At what thickness of a film with (10-10) faces does the band gap of CdSe (wurtzite) reach 2.6 eV, within 0.1 eV? Calculations with HSE06 in VASP 6.6.1 answer this. All calculations start from structures that had been relaxed with PBEsol. Runs are available only at 3.7, 7.5, 11.2 and 14.9 Å.

At 11.2 Å, the first result is 2.1 eV.

This is too low. One run does not show which way to go, so a second run is made at 7.5 Å. It gives 2.2 eV.

The direction was right, the distance too short. A run at 3.7 Å gives 2.6 eV.

This is within the tolerance of the target. The search ends.

The following table collects the runs discussed above, from first to last.

| thickness (Å) | band gap (eV) |
|---|---|
| 11.2 | 2.1 |
| 7.5 | 2.2 |
| 3.7 | 2.6 |